Search over biaxial strain in the (001) plane for the target strain normal to the plane of KTaO3 (cubic perovskite)

Runs with rSCAN in VASP 6.6.1 determine at which biaxial strain in the (001) plane the strain normal to the plane of KTaO3 (cubic perovskite) equals 0.40 %, within 0.07 %. The search is limited to the settings -2, -1, +1 and +2 %.

The first run, at -2 %, gives 0.76 %. Because a crystal that is stretched in a plane usually gets thinner across it, a result that is too high points to -1 % as the next setting. That run gives 0.37 %. The result matches the target of 0.40 % within the tolerance, and the search stops after two runs.